### Searching among antimony-doped crystals for a crystal with a set change in volume per atom

Among 12 antimony-doped crystals, I look for one whose change in volume per atom is 1.99 % within 0.10 %. Each candidate gets its own LDA calculation in VASP.

For each candidate, the distance to the site's neighbours from earlier calculations is:

```
candidate   crystal structure                                                                defect  mean distance to neighbours (Å)
Ge2SnTe2Se               P3m1                                            Sb-doped, cell of 24 atoms                           3.0497
Si3Ge3N8                  P-6                                            Sb-doped, cell of 28 atoms                           2.0319
MnNiP                   P-62m                                            Sb-doped, cell of 27 atoms                           2.4255
Si5Sn3                    R3m  Sb-doped, +1.6% biaxial strain in the (0001) plane, cell of 32 atoms                           2.6746
Si7Ge                     R3m                                            Sb-doped, cell of 32 atoms                           2.5467
ZrTiW2Si4                Pmm2                                            Sb-doped, cell of 32 atoms                           2.9000
TaSiC2                   P3m1                                            Sb-doped, cell of 36 atoms                           2.1199
Mg6SeS5                  P3m1                                            Sb-doped, cell of 48 atoms                           2.7068
TaNbVN3                  P3m1                                            Sb-doped, cell of 24 atoms                           2.3257
SiGeO4                P-42_1m                                            Sb-doped, cell of 24 atoms                           2.0356
NbSiC2                 P6_3mc                                            Sb-doped, cell of 32 atoms                           2.1213
Si3GeSnC3                P3m1                                            Sb-doped, cell of 32 atoms                           2.6840
```

The choice follows what earlier results show for antimony-doped crystals, namely that the change in volume per atom tends to fall as the distance to the site's neighbours rises. The first candidate is Sb-doped Ge2SnTe2Se, with a change in volume per atom of 1.24 %. Since this falls short, the next candidate should have a smaller distance to the site's neighbours. I choose Sb-doped ZrTiW2Si4, at 2.9000 Å, and get 1.93 %. The result lies within the tolerance, so this crystal is the one sought.